A search was undertaken among 10 crystals of space group P3m1 for a basal-plane lattice thermal conductivity at 300 K of 39 W/(m K), within 2 W/(m K). Candidates are treated individually, with r2SCAN in the unnamed code. For all candidates the mean atomic mass is available in advance. The values are as follows.

| candidate | mean atomic mass (u) |
|---|---|
| Al6Sb2AsP3 | 48 |
| Al5InP6 | 36 |
| AlGaBiAs | 95 |
| GaB2SbAs2 | 60 |
| Zn5CdSe2S4 | 60 |
| Al3Ga3Sb5As | 81 |
| ZnCdSe2 | 84 |
| Ga2In4Sb3As3 | 99 |
| MgZn3Se4 | 67 |
| Zn2CdSe3 | 80 |

The choice among the candidates draws on earlier results for crystals of space group P3m1, in which those with a higher mean atomic mass mostly have a lower basal-plane lattice thermal conductivity at 300 K.

The first candidate is Ga2In4Sb3As3, whose basal-plane lattice thermal conductivity at 300 K comes out as 11 W/(m K). Because the result is too low, a candidate with a lower mean atomic mass followed, namely MgZn3Se4 with 67 u. The calculated value is 14 W/(m K). Since the value falls short of the target, the next candidate was chosen with a lower mean atomic mass. This is Al5InP6, at 36 u, and the result was 56 W/(m K). A linear estimate from the last two results suggests a mean atomic mass of roughly 49 u. The closest remaining candidate is Al6Sb2AsP3, with 48 u, whose calculation yielded 39 W/(m K). As this agrees with the target of 39 W/(m K), the crystal in question is the one sought, found after four runs.